# Searching crystals that contain lutetium for a target formation energy

Question: which of 14 crystals that contain lutetium reaches a formation energy of -3.265 eV/atom, within 0.100 eV/atom? I answer it one calculation at a time, with PBE in VASP 6.6.1. The mean atomic mass is known in advance for all candidates:

| candidate | mean atomic mass (u) |
|---|---|
| Lu12Al2FeNi2 (I4/mmm) | 137 |
| LuYBiP (R3m) | 126 |
| LuScAl2O6 (Pmma) | 37 |
| LuGaFe2 (Pnma) | 89 |
| LuCrO3 (R-3c) | 55 |
| Lu12Ni2Sn3 (I4/mmm) | 151 |
| LuScF6 (P-3m1) | 42 |
| LuCo4B4 (P4_2/nmc) | 50 |
| Lu3ScAg4 (Im-3m) | 125 |
| Lu2Ga8Ni (P4/mmm) | 88 |
| LuCr2Fe2Ge2 (Pnnm) | 77 |
| LuTaO4 (P1) | 70 |
| LuYIr6C4 (P6/mmm) | 122 |
| LuCr2Co2B (Cmm2) | 68 |

My choice follows earlier results for crystals that contain lutetium, in which the formation energy is mostly higher where the mean atomic mass is higher.

1. Starting with LuCo4B4: -0.528 eV/atom.
2. The result is above the target, so the next pick has a lower mean atomic mass. That is LuScAl2O6, with 37 u, and it gives -3.250 eV/atom.

This crystal meets the target. Done after two runs.